Choice of a crystal with a prescribed substitution energy from germanium-doped crystals

This section looks among 11 germanium-doped crystals for one whose substitution energy lies within 0.1 eV of 8.7 eV. Each candidate was calculated in turn with PBEsol in GPAW. Earlier calculations give the change in volume per atom for every candidate, as shown below.

| candidate | crystal structure | defect | change in volume (%) |
|---|---|---|---|
| NiSi2 | fluorite | Ge-doped, cell of 24 atoms | 0.93 |
| Ga2InBAs4 | Pm | Ge-doped, cell of 32 atoms | 0.56 |
| HfVSi | P4/nmm | Ge-doped, cell of 24 atoms | 0.42 |
| Ga2SbAs | R3m | Ge-doped, cell of 28 atoms | −0.19 |
| SiSnC2 | P3m1 | Ge-doped, cell of 36 atoms | 0.70 |
| RuSi | CsCl type | Ge-doped, cell of 32 atoms | 0.58 |
| Al3NO3 | R-3m | Ge-doped, cell of 28 atoms | 7.54 |
| CoSi | P2_13 | Ge-doped, cell of 32 atoms | 0.78 |
| Ti2NbAl3 | P-3m1 | Ge-doped, cell of 36 atoms | −0.22 |
| TiNb3Al2C2 | P3m1 | Ge-doped, cell of 32 atoms | −0.43 |
| MnAlCoSi | F-43m | Ge-doped, cell of 32 atoms | 0.72 |

The choice was guided by earlier results for germanium-doped crystals, in which a larger change in volume per atom mostly came with a higher substitution energy.

A first calculation for Ge-doped Ti2NbAl3 gave −0.4 eV.

This is too low, so I turned to a crystal with a larger change in volume per atom: Ge-doped Al3NO3, whose change in volume per atom is 7.54 %. It gave 8.7 eV.

This crystal is the one that was sought, and the search ended after two runs.